Question: which of 11 crystals of space group R3m has an effective hole mass of 0.09 mₑ, within 0.02 mₑ? The effective hole mass is calculated one candidate at a time with GLLB-SC in GPAW. All geometries come from a prior relaxation with PBEsol.

Each candidate's band gap is already known from earlier calculations, as listed below.

```
candidate   band gap (eV)
GeSnTeSe            0.383
ZnCdTeSe            1.478
GaAlN2              4.351
ZnCdSeS             2.272
MgHgS2              1.839
LiCNO               8.030
Mg3CdSe3S           3.944
MgCdTe2             2.406
Ti2Pt2SiGe          1.480
MgZnSeS             3.420
MgZnSe2             2.966
```

Earlier results for crystals of space group R3m show that those with a larger band gap mostly have a larger effective hole mass. This guides the choice of the next candidate. The search starts at GaAlN2, which gives an effective hole mass of 0.55 mₑ. The result is too high. Moving to a smaller band gap, MgCdTe2 at 2.406 eV gives 0.32 mₑ. From the last two results on a straight line, the target lies at about 0.461 eV in band gap. The run on GeSnTeSe (0.383 eV) gives 0.10 mₑ. The result is close enough to 0.09 mₑ, and the search ends with this crystal.